Among 12 crystals of space group Fm-3m, we seek one with a formation energy of −2.37 eV/atom to within 0.08 eV/atom, calculating the formation energy with SevenNet-0 in SevenNet for one candidate at a time.

The candidates and their known values of the mean atomic mass are given in the following table.

\begin{tabular}{lr}
\hline
candidate & mean atomic mass (u) \\
\hline
Ba2NbSnO6 & 58.2 \\
SrCaTi2O6 & 31.9 \\
SrTi2PbO6 & 48.7 \\
Cs2CuAsCl6 & 61.7 \\
Ba2LiReO6 & 56.4 \\
Ca6GeSnO2 & 46.4 \\
Cs2CuAsI6 & 116.6 \\
Sr2TiTaO6 & 50.0 \\
Cs2CuAsBr6 & 88.4 \\
Ba2SrIrO6 & 65.0 \\
K2YAuCl6 & 57.7 \\
Rb2HfI6 & 123.4 \\
\hline
\end{tabular}

The choice of candidates is guided by the observation, from earlier results for crystals of space group Fm-3m, that a higher mean atomic mass tends to coincide with a higher formation energy. The search starts with Sr2TiTaO6, yielding −3.09 eV/atom. Since the result lies below the target, the next candidate should have a higher mean atomic mass. The choice is Ba2SrIrO6 (65.0 u), giving −2.09 eV/atom. A linear estimate based on the two latest results gives a mean atomic mass of about 60.8 u. The closest remaining crystal, Cs2CuAsCl6 (61.7 u), yields −1.24 eV/atom. For Cs2CuAsCl6, the value departed from the target rather than approaching it, which shows that the mean atomic mass is not the sole factor. Further candidates are considered. Since the result lies above the target, the next candidate should have a lower mean atomic mass. The choice is Ba2LiReO6 (56.4 u), giving −2.37 eV/atom. Agreement with −2.37 eV/atom is achieved within the tolerance, identifying this crystal as the one sought.